**Searching over the strain along [110] under uniaxial stress for a wanted mean nearest-neighbour distance of ZrNbN2 (P4/mmm)**

At which strain along [110] under uniaxial stress does the mean nearest-neighbour distance of ZrNbN2 (P4/mmm) reach 2.179 Å? We allow a tolerance of 0.003 Å and find the answer with r2SCAN calculations in the unnamed plane-wave code. Only the following settings are open to us for calculations: -3, -2, -1 and 0 %. Any answer must come from one of these.

To start, we run the calculation at 0 %. It gives 2.248 Å. Let us use what we know from physics. The current value is too high, and stretching a crystal usually moves its atoms apart. That points us toward −2 %, and the calculation gives 2.203 Å. A linear estimate from the last two runs puts the target at about −3.1 %. The nearest setting we can use is −3 %, which gives 2.181 Å. This meets the target: at −3 %, the value is 2.181 Å, close enough to 2.179 Å. That took three runs.